Which of 13 crystals that contain iron has a Young's modulus of 226.3 GPa, within 10.0 GPa? Candidates were calculated one after another with PBEsol in GPAW 26.7.0. Below, the candidates are listed together with their volume per atom, taken from earlier calculations.

| candidate | volume per atom (Å³) |
|---|---|
| GaFe2Co3 (P4/mmm) | 11.306 |
| GaFe3 (Fm-3m) | 11.558 |
| KFeF3 (cubic perovskite) | 13.712 |
| Cr2FeRuN (P4/mmm) | 10.466 |
| FeNi3 (Cu3Au type) | 10.671 |
| TiInFeCo (F-43m) | 13.333 |
| FeRh (CsCl type) | 13.153 |
| FePI (Pmn2_1) | 17.665 |
| RbZrFeAs2 (I-4m2) | 25.293 |
| AlFe2Mo (Heusler) | 12.165 |
| AlFe3 (Cu3Au type) | 11.796 |
| Fe2CoGe (F-43m) | 11.271 |
| MnFeNi (P3m1) | 10.269 |

Guided by earlier results for crystals that contain iron, candidates were chosen on the basis that a larger volume per atom mostly goes with a lower Young's modulus among them.

1. With GaFe3 as the first candidate, the Young's modulus is 178.4 GPa.
2. With the value below the target, we turned to MnFeNi, whose volume per atom is smaller at 10.269 Å³, giving 387.3 GPa.
3. From the last two results, a straight line meets the target at a volume per atom of roughly 11.262 Å³. Among those left, Fe2CoGe is nearest with 11.271 Å³, and its result is 230.4 GPa.

The search among crystals stopped here, with the sought crystal identified after three runs.